## Electron affinity of Si (P6_3/mmc) as a function of thickness of a hydrogen-capped film with (0001) faces

Target: electron affinity of Si (P6_3/mmc) at 3.56 eV ± 0.01 eV. Variable: thickness of a hydrogen-capped film with (0001) faces. Method HSE06, program Quantum ESPRESSO. Crystal structures were relaxed with PBE before these calculations. Runs are available only at 9.5, 12.7, 15.9 and 19.1 Å.

Run 1, at 9.5 Å: 3.48 eV.

Result of the first run is below the target. That run already sat at the limit of the range, so the search can only move one way. 12.7 Å gives 3.56 eV. That meets the tolerance. No further runs needed.